The 11 crystals of three elements considered here are calculated one at a time with LDA in SIESTA, until one gives a Debye temperature of 388.9 K within 20.0 K. Earlier calculations give the mean nearest-neighbour distance of every candidate, as set out in the following table.

<table>
<tr><th>candidate</th><th>structure</th><th>mean nearest-neighbour distance (Å)</th></tr>
<tr><td>YPdBi</td><td>half-Heusler</td><td>2.850</td></tr>
<tr><td>KNbO3</td><td>R3m</td><td>2.088</td></tr>
<tr><td>MgCd2Se3</td><td>P3m1</td><td>2.573</td></tr>
<tr><td>Cd2TeSe</td><td>R3m</td><td>2.656</td></tr>
<tr><td>TaNiSi</td><td>half-Heusler</td><td>2.411</td></tr>
<tr><td>Li2CuPb</td><td>F-43m</td><td>2.725</td></tr>
<tr><td>Nb3RuO8</td><td>Immm</td><td>1.993</td></tr>
<tr><td>Co2IrSn3</td><td>Cmmm</td><td>2.610</td></tr>
<tr><td>HfAlCu2</td><td>Heusler</td><td>2.627</td></tr>
<tr><td>BaNbO3</td><td>cubic perovskite</td><td>2.194</td></tr>
<tr><td>SrTiO3</td><td>cubic perovskite</td><td>2.088</td></tr>
</table>

For crystals of three elements, earlier calculations indicate that the Debye temperature is mostly lower where the mean nearest-neighbour distance is larger. The selection of candidates follows this trend.

The search begins with Li2CuPb, which gives 277.1 K. The value lies below the target, so MgCd2Se3, whose mean nearest-neighbour distance of 2.573 Å is smaller, is calculated next, giving 191.6 K. Against expectation, the result for MgCd2Se3 is further off, and the mean nearest-neighbour distance alone cannot be relied upon. With the result below the target, BaNbO3 follows, having a mean nearest-neighbour distance of 2.194 Å, which is smaller. Its result is 548.6 K. A linear estimate from the last two results places the target near a mean nearest-neighbour distance of 2.364 Å. The closest remaining candidate is TaNiSi, at 2.411 Å, which yields 397.2 K. This crystal meets the target within the tolerance and is the one sought, found after four runs.